## Pressure as a control on the volume per atom of GaSb (zinc blende)

The task is to find the pressure at which the volume per atom of GaSb (zinc blende) reaches 26.8 Å³, within 0.1 Å³, using r2SCAN+D4 calculations in VASP 6.6.1. Only the settings 0, 1, 2, 3 and 4 GPa were available for the runs.

At 0 GPa, the first run yields 28.5 Å³.

The value so far is too high. Since pressure lowers the volume per atom, the next setting is 2 GPa, which gives 27.6 Å³.

According to a straight line through the two latest runs, the target should be met near 3.8 GPa. The nearest setting, 4 GPa, gives 26.8 Å³.

This is within the tolerance, and the search ends after three runs.